### Picking out one of the crystals that contain aluminium by its band gap

Target: a band gap of 4.090 eV, within 0.200 eV, among 17 crystals that contain aluminium. Each candidate is calculated separately with r2SCAN+D3(BJ) in the unnamed plane-wave code.

For each candidate, the mean nearest-neighbour distance from earlier calculations is as follows.

```
candidate     structure  mean nearest-neighbour distance (Å)
GaAlN2             P3m1                               1.9001
Al2Cu            I4/mcm                               2.4892
Al4Se3S            P3m1                               2.4092
AlGa2In3P6           Cm                               2.4024
AlAs        zinc blende                               2.4484
Al4GaN5            R-3m                               2.0236
Al2GaAs2P            Cm                               2.3897
Zn2Al2Se5         P-3m1                               2.4340
Sc2AlInN4            Cm                               2.1517
Ti2AlCuO6            R3                               1.8947
NbAl4Mo              P2                               2.6325
Al4BiSb3           I4mm                               2.7535
Al2Si4O11           P-1                               1.6279
NbAlRhRu           P4mm                               2.6037
AlN            P6_3/mmc                               1.8956
AlGaTe5              Cm                               2.6610
TiAl5               R32                               2.7364
```

Among crystals that contain aluminium, a larger mean nearest-neighbour distance has mostly gone with a smaller band gap in earlier results, so the search uses that as a guide. I started with AlGaTe5, which gives a band gap of 0.799 eV. The result is below the target, so the next candidate should have a smaller mean nearest-neighbour distance. Al4GaN5 has 2.0236 Å and comes out at 4.071 eV. This crystal fits the target of 4.090 eV. The search ends here.